### Minimum direct gap of WMoTe3Se (P3m1) versus biaxial strain in the (0001) plane: search for a target value

Target: a minimum direct gap of 0.882 eV for WMoTe3Se (P3m1), within 0.010 eV. The biaxial strain in the (0001) plane is varied, and each run is calculated with revPBE in GPAW. Before the calculations, each structure was relaxed with rev-vdW-DF2. The available settings are limited to -3, -2, -1 and 0 %.

Starting at 0 %, the result is 0.682 eV. With the value of the first run too low at the extreme setting, the search can proceed in one direction only. It continues with −2 %, giving 0.881 eV. This satisfies the target within tolerance, and the search ends.